Which of 16 crystals of space group P4/mmm has an elastic constant C12 of 25.31 GPa, within 5.00 GPa? We calculate the elastic constant C12 with MACE-MPA-0+D3(BJ) in MACE, one candidate at a time. The table below gives the formation energy for each candidate, taken from earlier calculations.

<table>
<tr><th>candidate</th><th>formation energy (eV/atom)</th></tr>
<tr><td>CsZr2BiO6</td><td>−2.65</td></tr>
<tr><td>CaHfAl2O6</td><td>−3.15</td></tr>
<tr><td>NaAgCl2</td><td>−1.31</td></tr>
<tr><td>Sr6SnPbO2</td><td>−1.64</td></tr>
<tr><td>TiPbSeO2</td><td>−1.73</td></tr>
<tr><td>K2CdH2Br2</td><td>−0.96</td></tr>
<tr><td>K2CaH2Br2</td><td>−1.31</td></tr>
<tr><td>CsBaBr2Cl</td><td>−2.32</td></tr>
<tr><td>HfAl2SnO6</td><td>−2.70</td></tr>
<tr><td>NaLaZr2O6</td><td>−3.31</td></tr>
<tr><td>KLaHfSnO6</td><td>−2.96</td></tr>
<tr><td>SrZrAl2O6</td><td>−3.16</td></tr>
<tr><td>Ba2InSbO6</td><td>−2.34</td></tr>
<tr><td>BaSr2Hf3O9</td><td>−3.62</td></tr>
<tr><td>Cs2BaPbCl6</td><td>−2.09</td></tr>
<tr><td>CsRbPb2Cl6</td><td>−1.69</td></tr>
</table>

We can use a trend from earlier results for crystals of space group P4/mmm: those with a higher formation energy mostly show a lower elastic constant C12.

NaAgCl2 is the first candidate. Its result is 34.04 GPa. This is too high, so we move to a crystal with a higher formation energy: K2CdH2Br2, with −0.96 eV/atom. It gives 25.38 GPa. With this result inside the tolerance, the search stops here, after two runs.